# A hunt through crystals of three elements for a target mean nearest-neighbour distance

Out of 11 crystals of three elements, which one comes to a mean nearest-neighbour distance of 2.24 Å, within 0.03 Å? We check the candidates one after another with PBEsol in VASP 6.6.1. To guide the search, the mean atomic mass of each candidate is listed below:

| candidate | mean atomic mass (u) |
|---|---|
| Ge2TeSe (R-3m) | 88 |
| Nb4C4N (Cm) | 48 |
| Sn4SeS3 (R-3m) | 81 |
| La3AlO6 (Cm) | 54 |
| YCoIr4 (Cmmm) | 153 |
| Zn2TeSe (P3m1) | 84 |
| Y2InP3 (P-6m2) | 64 |
| Be3CdF8 (C2/m) | 24 |
| CsGaO2 (Fd-3m) | 59 |
| ScGaP2 (P-4m2) | 44 |
| ScAuSi (half-Heusler) | 90 |

Earlier results for crystals of three elements offer a useful guide: those with a higher mean atomic mass mostly have a larger mean nearest-neighbour distance as well.

ScAuSi goes first, and its mean nearest-neighbour distance comes out at 2.65 Å. The value lies above the target. A crystal with a lower mean atomic mass should help, so Nb4C4N (48 u) is next, giving 2.14 Å. A straight line through the last two results puts the target at a mean atomic mass of about 56 u. Of the crystals left, La3AlO6 comes closest, at 54 u, and it gives 2.08 Å. La3AlO6 breaks the rule of thumb. Its result lies further from the target, which shows that the mean atomic mass alone does not decide the outcome. Since the value falls short, we look for a higher mean atomic mass and choose Y2InP3, with 64 u. Its result is 2.79 Å. On a straight line through the last two results, the target falls at a mean atomic mass of about 56 u. So we try CsGaO2, the closest one left at 59 u, and get 2.23 Å. With this result, the search is over: this is the crystal we wanted, found after five runs.